## Young's modulus among crystals that contain aluminium

Task: among 14 crystals that contain aluminium, find one with a Young's modulus of 89.12 GPa, within 10.00 GPa. Each candidate is calculated in turn with PBE in the unnamed code.

Earlier calculations give the volume per atom of each candidate. The table lists them.

| candidate | volume per atom (Å³) |
|---|---|
| Sc3AlN4 (I4/mmm) | 10.840 |
| AlGa2AsP2 (P3m1) | 21.768 |
| MnAl (P4/mmm) | 13.229 |
| Al5AsP4 (Imm2) | 21.373 |
| Al2SbAs (R3m) | 26.748 |
| LaSc2AlO6 (R3) | 12.241 |
| Ti4Al3Ga (Pmmm) | 16.104 |
| Al3GaO6 (R3) | 9.071 |
| Y2Al2GaInN6 (P1) | 13.832 |
| Al4Co3Ru (Im-3m) | 12.159 |
| AlGa2SbAs2 (P3m1) | 25.869 |
| Sc4AlN5 (C2/m) | 10.927 |
| AlGa3Sb4 (P-4m2) | 30.011 |
| Al3BN4 (P-43m) | 9.392 |

Among crystals that contain aluminium, earlier results link volume per atom and Young's modulus. A larger volume per atom mostly means a lower Young's modulus. We pick candidates on that basis.

First candidate: AlGa3Sb4. Result: 69.74 GPa. This is too low, so we need a smaller volume per atom. Al2SbAs has 26.748 Å³. Its result is 83.16 GPa. The result meets 89.12 GPa. This is the crystal we sought, found after two runs.